Using r2SCAN in VASP 6.6.1, we look for the pressure that brings the minimum direct gap of Cs3LuBr6 (Fm-3m) to 4.892 eV, allowing a tolerance of 0.009 eV. Calculations are available only at the following settings: 0, 0.5, 1 and 1.5 GPa.

At 0 GPa, the initial run returns 4.760 eV. Starting from an end setting, the search obtained a value below the target, so only settings on the opposite side remain under consideration. Of these, 0.5 GPa is taken next and gives 4.831 eV. Fitting a straight line to the last two results gives an estimate of about 0.93 GPa. The nearest available choice is 1 GPa, where the calculation returns 4.893 eV. With the result now inside the tolerance, the search ends. It required three runs in all.